### Target lattice parameter c of TaSbO5 (I4mm) and the pressure that yields it

The aim is to find the pressure that brings the lattice parameter c of TaSbO5 (I4mm) to 8.6442 Å, within 0.0700 Å. We answer this with PBEsol in VASP 6.6.1. The available settings are limited to 0, 5, 10, 15 and 20 GPa.

We start at 0 GPa and obtain 9.2602 Å. The current value is too high. Since pressure usually shortens the lattice parameters, the next run uses 10 GPa and gives 8.6600 Å. This value is within the tolerance, which ends the search.